The task is to find, among 8 crystals that contain selenium, a crystal whose band gap is 1.739 eV within 0.100 eV. I run LDA in VASP 6.6.1 for one candidate after another. Before these calculations, I relaxed the crystal structures with a different method, r2SCAN.

The mean atomic mass of each candidate is already known and listed below.

```
candidate      structure  mean atomic mass (u)
CdHgTeSe            P3m1                   130
Zn8Te7Se            Pmm2                    93
MgCd2HgSe4            Cm                    96
K2Na2H4SeS3           Cm                    25
Mg6SeS5            P-62m                    32
MgCdSe2             R-3m                    74
Li2In4Bi2Se3S         C2                    97
Sr2CdSe2F2         P-4m2                    69
```

Among crystals that contain selenium, earlier results show that a higher mean atomic mass mostly comes with a smaller band gap. So I use the mean atomic mass to decide which candidate to try.

I start with Zn8Te7Se. The calculation gives 0.836 eV.

Since the value is too low, I move to Sr2CdSe2F2, whose mean atomic mass is lower at 69 u. The result is 1.680 eV.

With this result I have found the crystal I was looking for.